Searching films with (11-20) faces that contain nitrogen for a target band gap

Target: a band gap of 3.61 eV, within 0.09 eV, among 10 films with (11-20) faces that contain nitrogen. Candidates were calculated one by one with PBE in the unnamed plane-wave code.

The table gives the mean nearest-neighbour distance of each candidate, taken from earlier calculations.

| candidate | crystal structure | film | mean nearest-neighbour distance (Å) |
|---|---|---|---|
| NbMo2CN2(11-20) | P3m1 | 7.3 Å | 2.10 |
| GaAlN2(11-20) | P3m1 | 9.5 Å | 1.88 |
| HfNbCN(11-20) | R3m | 9.6 Å | 2.15 |
| In4P3N(11-20) | R3m | 4.1 Å | 2.35 |
| ZnGeN2(11-20) | R3m | 6.4 Å | 1.86 |
| AlBN2(11-20) | P3m1 | 7.1 Å | 1.63 |
| Ta3V2N5(11-20) | – | 7 Å, V at the surface | 2.10 |
| TaN(11-20) | WC type | 7.4 Å | 2.15 |
| Ta5Nb2N7(11-20) | – | 10 Å, Nb at the surface | 2.18 |
| BN(11-20) | wurtzite | 6.4 Å | 1.50 |

Going by earlier results for films with (11-20) faces that contain nitrogen, candidates with a larger mean nearest-neighbour distance should mostly have a smaller band gap, so the choice is made on that basis.

The first candidate is ZnGeN2(11-20), with a band gap of 0.71 eV.

That is too low, so next is a crystal with a smaller mean nearest-neighbour distance: BN(11-20), at 1.50 Å. It gives 3.61 eV.

This meets the target of 3.61 eV, so it is the crystal in question.